We want the share of Zr replaced by Hf that brings the lattice parameter c of ZrAl3 (I4/mmm) to 17.10 Å, to within 0.01 Å. Calculations with r2SCAN in VASP are used to find it. The workflow can run calculations only at 0, 25, 50, 75 and 100 %.

The first run, at 25 %, gives 17.14 Å.

Since the result is too high and a single point says nothing about the direction, we add a run at 50 %, which gives 17.10 Å. With that, the target is reached within the tolerance and the workflow stops.